Here, 13 crystals of space group P1 are candidates. One of them should have an effective hole mass of 2.86 mₑ, within 0.09 mₑ. The candidates are calculated one by one with PBE, using the unnamed plane-wave code.

Earlier work provides band gap for each candidate, as listed in the following table.

```
candidate       band gap (eV)
Al4Ga4SiGe3O20          3.084
Al2Ga3InP6              1.627
Zn4SiGe3N8              1.825
Ga4Te5S                 0.539
Mg2ZnCdTe4              1.339
Si14Ge4SnC              0.356
Y2AlGa2InN6             2.111
Mg2Zn2Si4P3N5           1.777
NbVZnCdO7               2.864
TaNbAl2N4O2             2.866
Ga2TeS2                 1.046
Al5Ga4In3As12           0.563
ZnCd4HgSe5S             0.381
```

For crystals of space group P1, earlier results indicate that band gap and effective hole mass mostly rise together. The candidates are chosen with this in mind. The first candidate is Y2AlGa2InN6. Its effective hole mass comes out as 1.54 mₑ. The value is too low. The next candidate, Al4Ga4SiGe3O20, has a larger band gap (3.084 eV). For it, 2.81 mₑ is obtained. This is the crystal that was looked for, and the search ends.